The target is a minimum direct gap of 4.103 eV ± 0.020 eV for SiC (zinc blende). The strain along [111] under uniaxial stress is varied and each setting is evaluated with PBEsol in Quantum ESPRESSO 7.5. Calculations are available only at the following settings: 0, +1.5, +3 and +4.5 %.

The search starts at +3 %, giving 4.224 eV.

The result is above the target. A single run does not indicate the direction, so +4.5 % is tested next, giving 4.102 eV.

This lies within the tolerance, and the search ends.

The interpolated setting for exactly 4.103 eV is about +4.49 %.